### How the biaxial strain in the (100) plane can bring IrWO4 (Cmmm) to a wanted in-plane stress

In this section I look for the biaxial strain in the (100) plane that brings the in-plane stress of IrWO4 (Cmmm) to 5.352 GPa, within 0.600 GPa, with calculations done in UPET at the PET-OMAD-S level. Only the settings -1, -0.5, +0.5 and +1 % were available for the runs.

At +0.5 %, the first calculation gives 2.804 GPa. Physics gives a clear hint here: more stretching needs more tensile stress. With the value too low, the next setting to try was +1 %, and it produced 5.376 GPa. As this falls within the allowed deviation from 5.352 GPa, the search stopped here, having taken two runs in total.